The task is to find, among 10 crystals that contain cadmium, a crystal whose bulk modulus is 42.39 GPa within 5.00 GPa. Each candidate is calculated in turn with SevenNet-0, using SevenNet. The formation energy of every candidate is already known from earlier calculations. The table lists these values.

| candidate | structure | formation energy (eV/atom) |
|---|---|---|
| Cd7HgSe8 | Cm | -0.58 |
| ZnCd4Te4Se | R3m | -0.50 |
| In2Cd3O6 | R3m | -1.27 |
| ZnCd2TeSeS | Pmm2 | -0.58 |
| AlGaCdS4 | I-4 | -0.84 |
| CdSi2SnO7 | C2 | -2.21 |
| Mg2Cd2SiSnO8 | Imm2 | -1.96 |
| ZnAl4CdO8 | F-43m | -2.55 |
| MgHfCdGeO6 | R3 | -2.31 |
| CdRh2GePb2 | Fmm2 | -0.15 |

Earlier results for crystals that contain cadmium show that those with a higher formation energy mostly have a lower bulk modulus. This guides the choice of the next candidate.

We start with CdSi2SnO7 and obtain 143.38 GPa.

Above the target: the next choice is Cd7HgSe8, with a higher formation energy of -0.58 eV/atom, giving 43.88 GPa.

This is the crystal sought. It was found after two runs.